Target density of CaTiSiO5 (C2/c) via control of biaxial strain in the (100) plane

The question is at which biaxial strain in the (100) plane the density of CaTiSiO5 (C2/c) equals 3.21 g/cm³, to within 0.01 g/cm³. It is answered by SevenNet-0 calculations carried out in SevenNet 0.13.0. Runs are available only at the following settings: 0, +1.5, +3 and +4.5 %.

Starting at 0 %, the result is 3.42 g/cm³. Because stretching a crystal usually lowers its density, and the value obtained so far is too high, the search moves to +3 %. This run gives 3.27 g/cm³. A straight line through the two most recent results crosses the target at approximately +4.2 %. Calculated at +4.5 %: 3.20 g/cm³. The result agrees with the target of 3.21 g/cm³ within the tolerance. The search is complete after three runs.